We searched 16 crystals of space group Pnma that contain oxygen for a minimum direct gap of 3.73 eV within 0.10 eV, running PBEsol in GPAW on one candidate at a time. Each candidate's mean atomic mass, known beforehand, is listed here.

```
candidate	mean atomic mass (u)
MgHfO3	50.16
LaYO3	55.16
Mg2SiO4	20.10
LaRhO3	57.96
Al2SiO5	20.26
ScTa3O9	56.29
SrCaO2	39.92
CdTiO3	41.65
YTa3O9	59.67
HfPbO3	86.74
LaScO3	46.37
LaTa3O9	63.52
CsSO2F	43.19
Cs2O	93.94
SrMgO2	35.98
ZnSnO3	46.42
```

Among crystals of space group Pnma that contain oxygen, earlier results had shown that the minimum direct gap was mostly smaller where the mean atomic mass was higher. We used this to pick candidates.

The search began with Al2SiO5, at 5.21 eV. Since the result was too high, we chose CdTiO3, with a higher mean atomic mass of 41.65 u. It gave 2.20 eV. A straight line through the last two results put the target at a mean atomic mass of about 30.78 u. Of those left, SrMgO2 came nearest, at 35.98 u, and gave 3.06 eV. The search ended without a match. Going by the results so far and the rule that guided the search, the wanted crystal should have had a mean atomic mass between 20.26 u and 35.98 u, but none of the untried candidates fell in that range. The closest result was that of SrMgO2, at 3.06 eV.